Adjusting strain along [001] under uniaxial stress to reach a target volume per atom in HfCo2 (cubic Laves)

This search finds the strain along [001] under uniaxial stress that brings the volume per atom of HfCo2 (cubic Laves) to 13.486 Å³, with a tolerance of 0.009 Å³. All runs were done with PET-OMat-S in UPET. Only the settings 0, +1, +2 and +3 % can be used here, so any value in between has to be judged from these runs.

We start at 0 %. This gives 13.459 Å³. At this point the result is too low. It is known that stretching a crystal usually gives it more volume. Following that, the next run uses +1 %, and the value there is 13.504 Å³. This search finds no acceptable setting. The results for the adjacent settings 0 % and +1 % lie on either side of 13.486 Å³, and both fall outside the tolerance. +1 % is closer, with 13.504 Å³. By linear interpolation, the target corresponds to roughly +0.6 %.